The search looks for the biaxial strain in the (001) plane that brings the density of states near the Fermi level of TiCo3Rh3Mo (P4mm) to 0.758 states/eV per atom within 0.004 states/eV per atom, using PBEsol calculations in Quantum ESPRESSO. Only the settings -0.8, 0, +0.8 and +1.6 % are available for runs.

Run 1 at 0 %: 0.777 states/eV per atom. To find the direction from a result that is too high, a second run is made at +1.6 %, giving 0.843 states/eV per atom. The linear estimate from the last two runs is about -0.46 %. The next run uses the nearest available setting, -0.8 %, and gives 0.756 states/eV per atom. This is within the tolerance, so the search ends.